To find which of 9 crystals that contain titanium reaches a formation energy of -1.0484 eV/atom (within 0.0500 eV/atom), candidates were run one by one with PBE+D3(BJ) in VASP.

From earlier calculations, the mean nearest-neighbour distance of each candidate is:

| candidate | mean nearest-neighbour distance (Å) |
|---|---|
| TiPtTe4 (C2/m) | 2.7263 |
| Ti2BrN2F (Pmm2) | 2.1035 |
| KYTiTaO6 (P4mm) | 2.1035 |
| TiSn4S10 (P-3m1) | 2.5482 |
| TiSn2S6 (C2/m) | 2.5009 |
| Ti2NbReS8 (P3m1) | 2.4224 |
| Hf2TiS6 (P-3m1) | 2.4972 |
| Ti3Te2Se4 (P-3m1) | 2.6121 |
| TiMo3S8 (Imm2) | 2.3961 |

For crystals that contain titanium, earlier results link a larger mean nearest-neighbour distance to a higher formation energy in most cases. The choice of candidates follows that trend.

First up is KYTiTaO6, at -2.9561 eV/atom. The value is below target. A larger mean nearest-neighbour distance should help, so Ti3Te2Se4 (mean nearest-neighbour distance 2.6121 Å) was run next and gives -0.9725 eV/atom. On a linear estimate, the target corresponds to a mean nearest-neighbour distance of about 2.5926 Å. Running TiSn4S10, the closest remaining candidate at 2.5482 Å, gives -0.6834 eV/atom. TiSn4S10 goes against the rule of thumb, showing that mean nearest-neighbour distance does not fully determine the result. Further candidates follow. Next, Ti2NbReS8, picked for its smaller mean nearest-neighbour distance of 2.4224 Å because the last value was too high. It returns -1.0283 eV/atom. This is the crystal the search was looking for, so it ends here.